The search concerned Ti2In3Au3 (Amm2): at which pressure would its density be 11.54 g/cm³, within 0.03 g/cm³? It was carried out with MACE-MPA-0 in MACE. No settings other than 0, 1.5, 3, 4.5 and 6 GPa could be used for the runs.

Starting at 0 GPa, the calculation gave 11.35 g/cm³. The value obtained so far was too low. Since pressure raises the density, the next run used 3 GPa, which gave 11.69 g/cm³. By a linear estimate through the last two points, the target lay at about 1.7 GPa. At 1.5 GPa, the nearest setting that could be used, the result was 11.53 g/cm³. This lay within the tolerance of the target, and the search ended there after three runs.